The target is a mean nearest-neighbour distance of 2.145 Å for VPb2BiO6 (P4/mmm), to within 0.001 Å. The setting varied is pressure, and each run uses PET-OMat-S in UPET. The data cover the settings 0, 2, 4 and 6 GPa and no others.

The first run, at 0 GPa, gives 2.153 Å.

The value so far is too high. Since pressure usually brings the atoms closer together, the next setting is 4 GPa, on the side this points to. It gives 2.136 Å.

A straight line through the last two runs reaches the target at about 1.9 GPa. The nearest available setting is 2 GPa, which gives 2.144 Å.

Here the result is close enough to 2.145 Å to fall within the tolerance, which ends the search.